We look for the biaxial strain in the (001) plane that brings the mean nearest-neighbour distance of HfVO4 (Pc) to 1.903 Å, to within 0.002 Å, with PBEsol calculations run in Quantum ESPRESSO. Calculations are limited to the settings -2, -1, 0, +1 and +2 %.

At -2 %, the first result is 1.880 Å.

So far the result is too low, and stretching a crystal usually moves its atoms apart. The search therefore moves to 0 % and obtains 1.896 Å.

A straight line through the last two runs reaches the target near +0.9 %. The nearest available setting is +1 %, which gives 1.904 Å.

That meets the target 1.903 Å within the tolerance. Search complete after three runs.

Below are the runs described above, in order of execution.

```json
[
  {"strain (%)": -2, "mean nearest-neighbour distance (Å)": 1.880},
  {"strain (%)": 0, "mean nearest-neighbour distance (Å)": 1.896},
  {"strain (%)": 1, "mean nearest-neighbour distance (Å)": 1.904}
]
```